This search targets a mean nearest-neighbour distance of 2.1379 Å (within 0.0030 Å) for SrTiO3 (cubic perovskite) by varying the share of Ti replaced by Zr. All runs use PBE in Quantum ESPRESSO. For this question I was limited to 0, 25, 50, 75 and 100 %.

The initial run at 75 % gives a value of 2.2067 Å.
This is too high, and a single run does not show which direction to take, so I run a second calculation at 50 %. It gives 2.1644 Å.
From a linear estimate based on the last two runs, I expect the target near 34 %. I run the closest available setting, 25 %, and obtain 2.1396 Å.
This is close enough to 2.1379 Å to meet the tolerance, and I stopped there.